Which of 12 elemental crystals has a bulk modulus of 72.7 GPa, to within 10.0 GPa? Calculations with SCAN in VASP, one candidate at a time, answer this.

The mean nearest-neighbour distance of each candidate is already known from earlier calculations and is listed below.

| candidate | structure | mean nearest-neighbour distance (Å) |
|---|---|---|
| Cu | fcc | 2.5165 |
| Pd | fcc | 2.7532 |
| Pt | fcc | 2.7551 |
| Sb | Pm-3m | 3.0791 |
| Ir | fcc | 2.6781 |
| Fe | bcc | 2.4621 |
| Ni | fcc | 2.4449 |
| Ru | fcc | 2.6499 |
| Ag | fcc | 2.8829 |
| Sn | diamond | 2.8394 |
| Bi | Pm-3m | 3.2327 |
| Fe | fcc | 2.4051 |

For elemental crystals, previous results suggest that the bulk modulus is usually lower when the mean nearest-neighbour distance is larger. This steers the search.

A first calculation, for Pd, yields a bulk modulus of 198.2 GPa. Too high, then, so we look for a larger mean nearest-neighbour distance and pick Sb (3.0791 Å). The result is 62.4 GPa. Too low, then, so we look for a smaller mean nearest-neighbour distance and pick Ag (2.8829 Å). The result is 111.7 GPa. Across three runs, nothing turned up. The results and the search rule together point to a mean nearest-neighbour distance somewhere between 2.8829 Å and 3.0791 Å, and no remaining candidate has a value there. Of those calculated, Sb came closest, with 62.4 GPa.